The work function of Nb2AlC (P6_3/mmc) is to be brought to 4.04 eV, within 0.01 eV, by adjusting the thickness of a film with (10-10) faces. Each run is a PBE calculation in Quantum ESPRESSO 7.5. The available runs are limited to the settings 5.4, 8.1, 10.8 and 13.5 Å.

The first calculation, at 5.4 Å, yields 4.30 eV. At the extreme setting used first, the value was too high. This leaves only the settings on one side to be tried. The run at 8.1 Å gives 4.15 eV. The previous step moved towards the target without reaching it. Continuing to 10.8 Å yields 4.04 eV. The result meets the target within the tolerance, and the search stops here, after three runs.